Among 8 crystals of space group R3m that contain sulfur, I wanted to find one with an effective hole mass of 0.332 mₑ, allowing 0.010 mₑ. Rather than calculating all of them, I computed the effective hole mass with PBEsol in VASP for one candidate after another. The table below gives the minimum direct gap for each candidate, as obtained in earlier calculations.

| candidate | minimum direct gap (eV) |
|---|---|
| CuSbS2 | 1.172 |
| MgZn2CdS4 | 1.591 |
| Mg4Cd4Se3S5 | 1.049 |
| Be3CdSe3S | 2.522 |
| Zn4PbS5 | 1.254 |
| Zn3CdSe2S2 | 1.207 |
| ZnPbS2 | 1.554 |
| Zn3Cd5Se7S | 0.529 |

Earlier results for crystals of space group R3m that contain sulfur show that those with a larger minimum direct gap mostly have a larger effective hole mass. I use this to guide the choice of the next candidate. A first calculation, for ZnPbS2, gives 0.588 mₑ. As the value is too high, I went on to Zn3Cd5Se7S, whose minimum direct gap of 0.529 eV is smaller. The calculation gives 0.223 mₑ. A linear estimate from the last two results places the target near a minimum direct gap of 0.835 eV. The closest remaining candidate is Mg4Cd4Se3S5 (1.049 eV), which gives 0.440 mₑ. In all, I made three runs in this search. On the evidence of those runs and of the rule by which candidates were chosen, the crystal I was seeking should have a minimum direct gap between 0.529 eV and 1.049 eV, but no candidate left untried lies in that interval. The closest value among my results was 0.440 mₑ, obtained for Mg4Cd4Se3S5.